**Looking through single layers for the energy above the bulk we are after**

The goal is an energy above the bulk of 0.28 J/m², within 0.01 J/m². The candidates are 8 single layers. We compute them one by one using PBEsol+D3 in GPAW.

Here is the mean nearest-neighbour distance of each candidate. We know these from earlier calculations.

| candidate | mean nearest-neighbour distance (Å) |
|---|---|
| GaTlTeSe | 2.63 |
| GaInS2 | 2.43 |
| GaTe | 2.54 |
| SnSeS | 2.62 |
| SnSe2 | 2.70 |
| Ga2TeSe | 2.49 |
| Al2SeS | 2.38 |
| BiSbTe2Se | 2.95 |

Earlier results for single layers show a trend. Those with a larger mean nearest-neighbour distance mostly have a higher energy above the bulk. We use this to guide the choice.

The first candidate is BiSbTe2Se. Its energy above the bulk comes out at 0.53 J/m². That is too high. So we want a crystal whose mean nearest-neighbour distance is smaller. We take Al2SeS, with a mean nearest-neighbour distance of 2.38 Å. It gives 0.28 J/m². That result falls inside the tolerance. The search ends here with this crystal, after two runs.